At which strain along [001] under uniaxial stress does the density of BaSrTi2O6 (Fm-3m) come to 5.511 g/cm³, within 0.004 g/cm³? This is determined with PBE in Quantum ESPRESSO. The accessible settings are limited to -1.6, -0.8, 0, +0.8 and +1.6 %.

Starting at 0 %, the result is 5.468 g/cm³.

As stretching a crystal usually lowers its density and the result so far is too low, the search moves to -1.6 %, giving 5.510 g/cm³.

This meets the target within tolerance, which ends the search.